The task is to locate the biaxial strain in its plane at which CrCl3 (single layer) reaches an ionisation energy of 6.53 eV, with a tolerance of 0.01 eV. Calculations were done with LDA in GPAW 26.7.0. All geometries come from an earlier relaxation with PBEsol. Only the following settings can be checked: -1.5, 0, +1.5 and +3 %.

Starting at 0 % yields 6.56 eV.

Too high. With only one point the direction is unclear, so -1.5 % was tried next, giving 6.53 eV. That is within tolerance of the target, so the search stops here.